Calculations with PW91, carried out in FLEUR, are used to find the biaxial strain in the (0001) plane at which SiC2 (P3m1) has a band gap of 1.051 eV, to within 0.020 eV. Before these calculations, the structures were relaxed with PBE. At settings other than -3.6, -2.4, -1.2 and 0 %, no runs could be done.

The calculation at 0 % serves as a starting point and gives 1.349 eV. At the outermost setting the first result exceeds the target. The remaining candidates all lie on one side of it, so -2.4 % follows, with the result 1.056 eV. Since this value satisfies the tolerance, the search terminates after two runs.